Calculations with r2SCAN+rVV10 in VASP are performed on one candidate at a time to find which of 12 elemental crystals has a product of resistivity and mean free path of 4.348 ×10⁻¹⁶ Ω m², within 0.200 ×10⁻¹⁶ Ω m².

For each candidate, the Fermi velocity obtained in earlier calculations is given in the table below.

```
candidate,structure,mean Fermi velocity (×10⁵ m/s)
Mo,bcc,8.36
Ru,fcc,7.11
Pb,fcc,14.80
Ag,fcc,14.78
Pd,fcc,2.97
W,bcc,8.62
K,fcc,8.58
Au,fcc,14.26
Fe,bcc,4.43
V,bcc,4.17
Ta,bcc,6.22
Li,fcc,8.77
```

For elemental crystals, it is known from earlier results that the product of resistivity and mean free path is mostly larger where the Fermi velocity is higher. This relation served as a guide in the search.

The first crystal examined is Pb, and its product of resistivity and mean free path is 8.097 ×10⁻¹⁶ Ω m². The result lies above the target. Accordingly, Au, whose Fermi velocity of 14.26 ×10⁵ m/s is lower, is calculated next and gives 8.460 ×10⁻¹⁶ Ω m². The rule of thumb is not borne out by Au, whose result lies further from the target. Factors other than the Fermi velocity are evidently involved, and further candidates are calculated. To lower the result, a crystal with a lower Fermi velocity is selected: Li (8.77 ×10⁵ m/s). Its calculation yields 9.578 ×10⁻¹⁶ Ω m². For Li, the result departs from the target rather than approaching it, which shows that the Fermi velocity does not fully determine the outcome. The search proceeds. To lower the result, a crystal with a lower Fermi velocity is selected: Fe (4.43 ×10⁵ m/s). Its calculation yields 6.605 ×10⁻¹⁶ Ω m². This result is too high, so a crystal with a lower Fermi velocity is taken next: Pd, with a Fermi velocity of 2.97 ×10⁵ m/s. It gives 4.390 ×10⁻¹⁶ Ω m². This crystal is therefore the one that was sought, and the search was concluded after five runs.